Calculations with LDA in PySCF are used to find at which thickness of a film with (10-10) faces the band gap of InSb (wurtzite) equals 0.569 eV, within 0.030 eV. Calculations are available only at 3.9, 7.9, 11.8 and 15.7 Å.

The first run, at 3.9 Å, gives 1.169 eV.

The search began at the end of the range of settings, where the result came out too high. This leaves settings on one side only. With 7.9 Å the calculation gives 0.667 eV.

Going further in the same direction, the next run is at 11.8 Å, which gives 0.583 eV.

That is close enough to the target of 0.569 eV, and the search stops here.